The question here is which of 10 crystals that contain germanium reaches a band gap of 7.040 eV, within 0.200 eV. Candidates are calculated one after the other with PBE0, using VASP. The calculations use structures that had first been relaxed with r2SCAN.

The table below lists the mean atomic mass of each candidate, which was known before the search began.

| candidate | structure | mean atomic mass (u) |
|---|---|---|
| Sr2Al3Ge3PbH3 | R3 | 57.02 |
| TiSi2GeO8 | P3m1 | 25.39 |
| Y4HfGe3O14 | R-3m | 44.36 |
| Si7Ge | R3m | 33.65 |
| Si2GeSn | P31m | 61.88 |
| Si2GeSnO8 | P3m1 | 31.29 |
| SiGeO4 | P312 | 27.45 |
| Hf2SiGeO8 | Cmmm | 48.81 |
| Si6GeSn5 | P31m | 69.56 |
| Hf2TiGeO8 | Cm | 50.46 |

Within crystals that contain germanium, previous results show an opposite trend between the two properties: as the mean atomic mass increases, the band gap mostly decreases. The next candidate is chosen with this in mind.

First, Si7Ge is calculated. Its band gap is 1.768 eV. To bring the result up, the search picks a crystal with a lower mean atomic mass: TiSi2GeO8 (25.39 u). It gives 6.973 eV. This is the crystal that was looked for, found after two runs.